At which strain along [11-20] under uniaxial stress does the density of Co6NiPt (P-6m2) come to 11.122 g/cm³? The tolerance is 0.007 g/cm³. Runs are done with EAM in LAMMPS. Calculations can be done for -1, 0, +1 and +2 % and for no other settings.

Starting point: 0 %. Result: 11.107 g/cm³.
The value so far is too low. It is known that stretching a crystal usually lowers its density. So the next setting is -1 %. It gives 11.142 g/cm³.
-1 % and 0 % are adjacent settings. Their results bracket the target of 11.122 g/cm³. Neither lies within the tolerance. The nearer one is 0 %, giving 11.107 g/cm³. The target would be reached at about -0.4 % on a straight line between them.